The question: at which biaxial strain in its plane does the film height of HfO2 (single layer) reach 1.943 Å, within 0.005 Å? Calculations with PET-MAD-S 1.6 in UPET answer it. Only the settings -1.2, 0, +1.2 and +2.4 % are open to us.

First run: at 0 %, the result is 1.905 Å. We are below the target. To learn the direction, a second run is needed. At +2.4 % it gives 1.835 Å.

Draw a straight line through the last two results. It meets the target near -1.3 %. We run the nearest setting, -1.2 %, and get 1.941 Å. The target was 1.943 Å. This result lies within the tolerance, so we stop after three runs.

The runs above are summarized in the table below. They appear in the order in which they were made.

| strain (%) | height (Å) |
|---|---|
| 0 | 1.905 |
| 2.4 | 1.835 |
| -1.2 | 1.941 |